Task: find the pressure that gave AlCu2Au (Heusler) a Fermi velocity of 12.59 ×10⁵ m/s, to within 0.01 ×10⁵ m/s. The calculations were done with PBEsol in VASP. Runs could be carried out only at 0, 2.5, 5 and 7.5 GPa, so the search was restricted to these settings.

The search started with a run at 0 GPa, which gave 12.47 ×10⁵ m/s. With the first run at the end of the available range and its result too low, every remaining candidate lay on one side. We took 5 GPa next and obtained 12.59 ×10⁵ m/s. With the result inside the tolerance around the target of 12.59 ×10⁵ m/s, the search finished after two runs.